**Screening crystals that contain beryllium by formation energy**

Which of 12 crystals that contain beryllium has a formation energy of -2.23 eV/atom, to within 0.09 eV/atom? The formation energy is calculated with PBE in Quantum ESPRESSO, one candidate at a time.

From earlier calculations, the candidates have the following values of volume per atom.

| candidate | structure | volume per atom (Å³) |
|---|---|---|
| ZnBe3O4 | Amm2 | 8.634 |
| TiBeCo2 | Heusler | 10.883 |
| ZnBeO2 | P3m1 | 9.548 |
| MgBeS4 | P2_1/c | 16.590 |
| CaBe2Ge2 | P4/nmm | 16.030 |
| BaBeS4 | P2_1/c | 22.176 |
| MgBeO2 | Cm | 9.459 |
| Be4TeS7 | F-43m | 20.229 |
| Be3HgS4 | P3m1 | 17.038 |
| Mg2BeHg2Te5 | R3m | 33.126 |
| SrTiBePb2 | P4/nmm | 24.727 |
| ZnBe5O6 | Cm | 7.819 |

Among crystals that contain beryllium, a larger volume per atom has mostly gone with a higher formation energy in earlier results. The search uses this as a guide, within crystals that contain beryllium.

CaBe2Ge2 is calculated first and gives -0.27 eV/atom. Above the target, so the search moves to a smaller volume per atom. ZnBe5O6, with 7.819 Å³, gives -2.45 eV/atom. Linear estimate from the last two results: a volume per atom of about 8.648 Å³. The closest remaining candidate is ZnBe3O4, at 8.634 Å³. It gives -2.29 eV/atom. The crystal matches the target of -2.23 eV/atom, so no further crystals need checking.